# The mean nearest-neighbour distance of Ge (diamond) as a function of strain along [001] under uniaxial stress

Using PBEsol in Quantum ESPRESSO, we look for the strain along [001] under uniaxial stress at which Ge (diamond) reaches a mean nearest-neighbour distance of 2.465 Å, allowing a deviation of 0.001 Å. The calculations can only be run at the following settings: -1, 0, +1 and +2 %.

We start at 0 % and obtain 2.457 Å.

Our current result is too low. We know from physics that stretching a crystal usually moves its atoms apart. This points to +1 % as the next setting, and the calculation gives 2.461 Å.

The linear estimate from the last two runs is about +2.0 %. The nearest available setting is +2 %, and there the value is 2.465 Å.

This result is close enough to the target of 2.465 Å, and the search stops after three runs.